### The pressure at which Si5Ge (P3m1) reaches a target lattice parameter c

This entry records a search for the pressure that brings the lattice parameter c of Si5Ge (P3m1) to 9.503 Å, with a tolerance of 0.005 Å. Each run uses PBE in Quantum ESPRESSO. The settings open to calculation are limited to 0, 1, 2 and 3 GPa.

The initial calculation, at 0 GPa, returns 9.540 Å. At this stage the result is too high. It is known that pressure usually shortens the lattice parameters, so the search moved to 2 GPa, which gave 9.467 Å. A linear estimate from the last two runs puts the target at roughly 1.0 GPa. The closest setting available is 1 GPa, and it gives 9.503 Å. This lies within the tolerance, so the search ends here.